PBE calculations with CP2K locate the share of Cl replaced by Br giving NaCl (rock salt) a volume per atom of 24.69 Å³ (tolerance 0.20 Å³). The accessible settings are restricted to 0, 25, 50, 75 and 100 %.

Starting at 75 % gives 26.93 Å³.

Too high, but the trend is not yet known. A second run at 50 % yields 25.81 Å³.

The last two results, joined by a straight line, meet the target near 25 %. At 25 %, the closest available setting, the value is 24.67 Å³.

This is within tolerance of the target, and no further runs are needed.